We look for the share of In replaced by Al at which the volume per atom of In2AsP (Pm) reaches 22.5 Å³ within 0.3 Å³, and answer this with PBEsol calculations in the unnamed code. Only the settings 0, 16.7, 50, 83.3 and 100 % are open to calculation.

Our first run uses 100 % and returns 21.6 Å³. A first result below the target at the outermost setting leaves only one direction open. The search therefore turns to 50 % and finds 24.0 Å³. A straight line through the last two runs reaches the target at about 81 %. The nearest available setting is 83.3 %, and it gives 22.4 Å³. This lies within the tolerance of the target, so the search ends.